**How the biaxial strain in the (001) plane must be set to reach the wanted minimum direct gap in Ge3SnSe4 (Pm)**

Problem: at which biaxial strain in the (001) plane does the minimum direct gap of Ge3SnSe4 (Pm) reach 0.83 eV, to within 0.01 eV? This is answered by calculations with rev-vdW-DF2 in VASP 6.6.1. Restrict the search to -1.5, 0, +1.5 and +3 %, since these are the only settings at which runs can be carried out.

Starting at 0 %, the calculation gives 0.79 eV.

The result is too low. To find the direction a second run is needed: at −1.5 % it gives 0.60 eV.

The last step went the wrong way, so we go to +1.5 %, on the other side. It gives 0.83 eV.

The result agrees with the target of 0.83 eV within the tolerance, so no further runs are needed.